Which of these 13 crystals of three elements has a mean nearest-neighbour distance of 1.835 Å, within 0.050 Å? I answered this with r2SCAN calculations in VASP, one candidate after another. The mean atomic mass is already known for every candidate and is listed below.

```
candidate,mean atomic mass (u)
Si6SnC5 (Pmm2),29
CdSnPb (Fmmm),146
MgSb2O6 (P-42_1m),40
NiRh2O4 (spinel),47
Y2In3N5 (Immm),59
Ni4Sb3S5 (R3),63
MgZn2S3 (Cm),42
KInBr2 (P-3m1),78
Zr5Hf3N8 (P3m1),69
CaGe2O5 (C2/c),33
Zr3TiSe8 (Pmm2),79
Cd3Os4Si3 (C2/m),118
Be2CdGe2 (P4/nmm),55
```

Among crystals of three elements, a higher mean atomic mass has mostly gone with a larger mean nearest-neighbour distance in earlier results, so I let that guide which candidate to try.

1. My first calculation is for CdSnPb. The result is 3.115 Å.
2. That is too high, so I take a crystal with a lower mean atomic mass: NiRh2O4, with 47 u. It gives 1.990 Å.
3. The last two results define a straight line that reaches the target at a mean atomic mass of about 33 u. Of the candidates not yet calculated, CaGe2O5 (33 u) is closest, and its result is 1.842 Å.

So this is the one, found after three runs.